Which of these 9 films with (11-20) faces that contain arsenic has a surface energy of 0.78 J/m², within 0.02 J/m²? We find out by calculating one candidate after another with LDA in GPAW.

Known mean nearest-neighbour distances of the candidates, from earlier calculations:

| candidate | crystal structure | film | mean nearest-neighbour distance (Å) |
|---|---|---|---|
| NaTiAsCl(11-20) | R3m | 7.0 Å | 2.565 |
| GaAlAs2(11-20) | R3m | 6.0 Å | 2.429 |
| AlBAs2(11-20) | R3m | 16.4 Å | 2.142 |
| BeGeAs2(11-20) | R3m | 5.7 Å | 2.255 |
| AlInAsP(11-20) | R3m | 4.0 Å | 2.371 |
| In2SbAs(11-20) | R3m | 8.8 Å | 2.641 |
| InAgAsI(11-20) | R3m | 6.5 Å | 2.590 |
| InAs(11-20) | wurtzite | 8.5 Å | 2.581 |
| Al2SbAs(11-20) | R3m | 10.4 Å | 2.478 |

The choice is guided by earlier results for films with (11-20) faces that contain arsenic, in which a larger mean nearest-neighbour distance mostly meant a lower surface energy.

Starting with BeGeAs2(11-20), we get a surface energy of 0.96 J/m². Above target. Next is GaAlAs2(11-20), with a larger mean nearest-neighbour distance of 2.429 Å. Result: 0.90 J/m². Since that is too high, we pick a crystal with a larger mean nearest-neighbour distance, namely Al2SbAs(11-20) at 2.478 Å. It gives 0.74 J/m². After three runs, the search ends without a match. The rule behind the search, together with the results, puts the mean nearest-neighbour distance of the wanted crystal between 2.429 Å and 2.478 Å, and no candidate we have not yet tried lies in that interval. The nearest result was for Al2SbAs(11-20), with 0.74 J/m².